Which of the phosphorus-doped crystals has the required substitution energy

The aim is to find, among 12 phosphorus-doped crystals, one with a substitution energy of 1.851 eV to within 0.300 eV. Each candidate was calculated in turn with PBE in VASP 6.6.1.

For each candidate, the change in volume per atom from earlier calculations is as follows:

```
candidate  crystal structure                                                             defect  change in volume (%)
Si4GeSnC4               P3m1                                          P-doped, cell of 30 atoms                   4.2
ZnSe                wurtzite  P-doped, +2% biaxial strain in the (0001) plane, cell of 36 atoms                  -0.3
Cu4SbAs                 P4mm                                          P-doped, cell of 24 atoms                  -0.9
Ba2ScTaO6               Amm2                                          P-doped, cell of 30 atoms                   4.5
ZrTiPb2O6               Pmm2                                          P-doped, cell of 30 atoms                   8.1
ZrC                rock salt                                          P-doped, cell of 32 atoms                   2.5
Si7Ge                     Cm                                          P-doped, cell of 32 atoms                  -1.0
Al5GaAs6                Pmm2                                          P-doped, cell of 24 atoms                  -1.0
TaNbO5                  P2/m                                          P-doped, cell of 28 atoms                   4.0
BaRu2As2              I4/mmm                                          P-doped, cell of 25 atoms                  -0.8
MgC2                  I4/mmm                                          P-doped, cell of 24 atoms                  -1.1
Hf3CN2                 P-3m1                                          P-doped, cell of 24 atoms                   3.6
```

Going by earlier results for phosphorus-doped crystals, candidates with a larger change in volume per atom should mostly have a higher substitution energy, so the choice is made on that basis.

The first candidate is P-doped BaRu2As2, with a substitution energy of -0.681 eV. The value is too low, so the next candidate, P-doped ZrC, has a larger change in volume per atom (2.5 %). It yields 0.069 eV. Too low. A larger change in volume per atom should help, so P-doped Ba2ScTaO6 (4.5 %) comes next, giving 6.354 eV. A linear estimate from the last two points suggests a change in volume per atom near 3.1 %. The closest remaining candidate is P-doped Hf3CN2, at 3.6 %, giving 1.824 eV. This is the crystal sought, so the search ends here.